### Finding the biaxial strain in the (010) plane that gives Ga5SbAs4 (Imm2) the volume per atom we want

Our task is to find the biaxial strain in the (010) plane at which Ga5SbAs4 (Imm2) has a volume per atom of 25.363 Å³, within 0.030 Å³. We shall do this by running GFN1-xTB calculations in tblite 0.8.0. Runs are possible at 0, +0.5, +1 and +1.5 %, and at no other settings in between or beyond these.

A first run at +0.5 % returns 25.174 Å³. With the value currently too low, we can use the fact that stretching a crystal usually gives it more volume. This points us to +1 %, which gives 25.345 Å³. This is near enough to 25.363 Å³, so we stop after two runs.